The question is at which pressure the density of GaInN2 (P4/mmm) reaches 7.960 g/cm³, within 0.030 g/cm³. I answered it with SevenNet-l3i5 calculations in SevenNet 0.13.0. Keep in mind that runs are only possible at 0, 5, 10 and 20 GPa, so the answer has to be one of those settings.

The first run, at 5 GPa, gives 7.763 g/cm³. As the value is too low and pressure raises the density, the search shifts to 10 GPa. That run gave 7.943 g/cm³. Good enough, as it's inside the tolerance, and the search ends there.